### Finding the pressure that gives TaVSiC (R3m) a chosen lattice parameter a

For TaVSiC (R3m), we searched for the pressure at which the lattice parameter a equals 2.96 Å to within 0.01 Å, using PBE as implemented in VASP 6.6.1. Only the settings 0, 5, 10 and 15 GPa are accessible in these calculations.

Starting at 5 GPa, we obtain 3.01 Å.
Our value is too high. We know that pressure usually shortens the lattice parameters, so the next setting to try is 15 GPa, and it yields 2.96 Å.
This value is close enough to the target of 2.96 Å, and no further runs are needed.